The task in this exercise is to find the number of layers that brings the band gap of GaS (R3m) to 1.64 eV, to within 0.04 eV, using LDA as implemented in SIESTA 5.4.2. Structural relaxation was not part of these runs: it had been done before with PBE+D3(BJ). Calculations are available only at the following settings: 1, 2, 3 and 4 layers.

We begin at 2 layers and obtain 2.01 eV. The value is too high, but one result does not show the direction. A second run at 4 layers gives 1.64 eV. That value lies close enough to the target of 1.64 eV, and the search stops after two runs.